The aim is to find the biaxial strain in the (010) plane at which the volume per atom of Sr2ScNbO6 (Amm2) comes to 12.747 Å³, within 0.050 Å³. Calculations with WC in SIESTA 5.4.2 are used for this. Runs may be made at -3, -1.5, 0, +1.5 and +3 %. No other settings are possible.

At 0 %, the first calculation yields 13.272 Å³.

As stretching a crystal usually gives it more volume, and the present result is too high, the setting -3 % lies on the appropriate side. Its run gives 12.761 Å³. The target is 12.747 Å³, and this result falls within the tolerance. The search ends after two runs.